### The transverse speed of sound of crystals that contain oxygen and the selection of a candidate

The search covered 14 crystals that contain oxygen, and the aim was a transverse speed of sound of 3.99 km/s, within 0.10 km/s. The transverse speed of sound was obtained for each candidate in turn with PBE in Quantum ESPRESSO 7.5. Earlier calculations had already given the volume per atom for every candidate. These values are collected below.

```
candidate          structure  volume per atom (Å³)
Zn4SiSnO8              F-43m                  11.1
ScGa2InO6                 R3                  11.2
BaTiSO2                   Pm                  18.6
MgCdO2                P4/mmm                  12.0
BaSnO3      cubic perovskite                  14.6
ScGaCu2O4              P-3m1                  12.2
LaOF                  P4/nmm                  16.3
Al2MoO6             P4_2/mnm                   9.8
BaTaO3      cubic perovskite                  14.0
Li2TaSbO6                R-3                  10.8
MgO                rock salt                   9.6
BaTiO3                   R3m                  13.5
NaLiMgC2O6                R3                  10.7
ScGaO3                   R32                  11.0
```

In choosing among the candidates, use was made of earlier results for crystals that contain oxygen: those with a larger volume per atom had mostly shown a lower transverse speed of sound.

Starting with MgCdO2, the calculation gave 3.32 km/s.

Too low a value led to Al2MoO6, whose volume per atom of 9.8 Å³ was smaller. The calculation gave 5.20 km/s.

A linear estimate from the last two results placed the target near a volume per atom of 11.2 Å³. The closest remaining candidate was ScGa2InO6, with 11.2 Å³, which gave 3.44 km/s.

A straight line through the last two results put the target at a volume per atom of about 10.8 Å³. Of the candidates left, Li2TaSbO6 came nearest, at 10.8 Å³, and it gave 4.01 km/s.

This crystal was therefore the one sought, and the search ended after four runs.